**Finding the biaxial strain in the (001) plane at which K2HfF6 (C2/c) reaches a target band gap**

For K2HfF6 (C2/c), the biaxial strain in the (001) plane giving a band gap of 9.170 eV within 0.010 eV is located with HSE06@PBE calculations in GPAW 26.7.0. All crystal structures were relaxed beforehand with PBEsol. Computations were restricted to -1, 0, +1 and +2 %.

Starting at 0 %, the result is 9.117 eV. The value is too low. Since a single run gives no direction, a second run follows at -1 %, giving 9.098 eV. A linear estimate from the last two runs puts the target at about +2.8 %. The nearest setting available is +2 %, which gives 9.395 eV.

With the target between the values at 0 % and +2 %, the next run is at the intermediate setting +1 %. It gives 9.165 eV. This meets the target within tolerance, which ends the search. Exactly 9.170 eV corresponds, by interpolation between runs, to about +1.02 %.